### Search over pressure for a target mean nearest-neighbour distance in ScVSi2 (Pmma)

The target is a mean nearest-neighbour distance of 2.581 Å for ScVSi2 (Pmma), within 0.001 Å. To find the pressure that gives it, runs with MACE-MPA-0 in MACE were made. Calculations can only be run at 0, 2.5, 5 and 7.5 GPa.

The first run, at 0 GPa, gives 2.607 Å.

So far the value is too high. Since pressure usually brings the atoms closer together, the next setting lies on the side that corrects this, and 2.5 GPa gives 2.592 Å.

According to a straight line through the last two runs, about 4.3 GPa should meet the target. The run at 5 GPa, the closest setting, gives 2.587 Å.

A straight line through the last two runs reaches the target at about 8.0 GPa. The nearest available setting is 7.5 GPa, which gives 2.581 Å.

Since the result falls within the tolerance of the target, the search ends.